## Finding the share of As replaced by P that gives CoNiAs2 (Pmma) a prescribed mean nearest-neighbour distance

For CoNiAs2 (Pmma), the mean nearest-neighbour distance depends on the share of As replaced by P. The aim is to find the setting that gives 2.2736 Å within a tolerance of 0.0040 Å, and PBEsol calculations in VASP 6.6.1 are used for this. It is assumed that runs are possible at 0, 25, 50, 75 and 100 % and at no other settings.

At 25 %, the calculation yields 2.3268 Å. The value exceeds the target, but one run does not show which way to go. A further run at 0 % is made, and 2.3822 Å is obtained. A straight line through the last two runs reaches the target at about 49 %. The nearest available setting is 50 %, which gives 2.3130 Å.

From a linear estimate based on the last two results, the target should be reached near 78 %. The run is therefore made at 75 %, the closest setting available, and 2.2807 Å is obtained. A further step in the same direction is needed. At 100 %, the calculation gives 2.2719 Å. The target of 2.2736 Å is thus met within the tolerance, and the search is complete after five runs.